A crystal with a band gap of 2.63 eV (tolerance 0.10 eV) is sought among 11 crystals that contain tin. Each candidate is calculated in turn, using WC in ABINIT 10.8.3. The crystal structures had been relaxed beforehand with PBE. For every candidate the mean atomic mass is known beforehand. It is given below.

```
candidate,structure,mean atomic mass (u)
Sr2HfSnO6,C2/m,57
Ge2SnPb3,P3m1,148
CoRu2Sn,Heusler,95
GeSnO4,Cmmm,43
Sr2TiSnO6,I4/m,44
HfSnO4,Pnc2,60
GeSnO4,I-4m2,43
LiSn2SbO6,R3,46
ZrTiSn2O6,Amm2,47
SnPb3S4,Cmmm,109
HgSn2Te2Se,P-3m1,129
```

Earlier results for crystals that contain tin show that those with a higher mean atomic mass mostly have a smaller band gap. This trend, which holds for crystals that contain tin, was used to guide the choice.

Ge2SnPb3 is calculated first: 0.00 eV.

Too low. Next is HfSnO4, whose mean atomic mass is lower (60 u). Result: 2.68 eV.

This result meets the target of 2.63 eV, so the crystal sought has been found, after two runs.